Consider 11 crystals of space group I4_1/amd. Using PET-MAD-S 1.6 in UPET, we calculate the maximum zone-centre phonon frequency without LO shift candidate by candidate until one reaches 965 cm⁻¹ within 30 cm⁻¹.

The table below gives the mean atomic mass of each candidate, which is known in advance.

```
candidate  mean atomic mass (u)
MgZnCl4                    38.6
NaAuS2                     71.0
HfSiO4                     45.1
NbCu                       78.2
MgZnI4                     99.5
TiRu2                      83.3
Ge                         72.6
BaLi4P2                    32.4
ZrTiC2                     40.8
BaAg4N2                    85.3
MgWO4                      45.4
```

For crystals of space group I4_1/amd, earlier results indicate that mean atomic mass and maximum zone-centre phonon frequency without LO shift mostly run against each other. A higher mean atomic mass tends to mean a smaller value of maximum zone-centre phonon frequency without LO shift, and we let this steer the search.

Beginning with HfSiO4, we find 1000 cm⁻¹.

This is too high, so we turn to a crystal with a higher mean atomic mass: MgWO4, whose mean atomic mass is 45.4 u. It gives 982 cm⁻¹.

This crystal is therefore the one we were looking for.